Tuning the volume per atom of MgMnSe2 (Cm) by biaxial strain in the (001) plane

Using VASP and PBE, a series of runs was performed on MgMnSe2 (Cm) to locate the biaxial strain in the (001) plane at which its volume per atom equals 26.48 Å³ within 0.02 Å³. Runs can be carried out at 0, +0.5, +1 and +1.5 % and at no other settings.

The search begins at +1.5 %, where the result is 26.67 Å³. So far the value is too high. It is known that stretching a crystal usually gives it more volume. The search therefore continues with +0.5 %, and the result is 26.47 Å³. The tolerance is satisfied with this run, which concludes the search after two runs.